Which of 10 crystals of three elements has a minimum direct gap of 1.615 eV, within 0.050 eV? The minimum direct gap is calculated with PBE+SOC in GPAW for one candidate at a time. The geometries come from an earlier relaxation with PBEsol. The following table gives the known mean atomic mass of every candidate.

```
candidate,mean atomic mass (u)
Hf2SN2 (P6_3/mmc),83
BaTiO3 (P4mm),47
AlInP2 (R3m),51
Cs2TeI6 (Fm-3m),128
SrCd2As2 (P-3m1),92
TiPtGe (half-Heusler),105
CsCu2Br3 (Cmcm),83
GaIn3O6 (R3),51
CsK3Se6 (Cm),72
Al2GaN3 (P3m1),28
```

Among crystals of three elements, a higher mean atomic mass has mostly gone together with a smaller minimum direct gap in earlier results, and the choice of candidates follows this trend. The search starts with CsK3Se6, which gives 0.914 eV. To raise the value, a crystal with a lower mean atomic mass is needed. AlInP2, with 51 u, gives 1.590 eV. This crystal is therefore the one sought, and the search ends.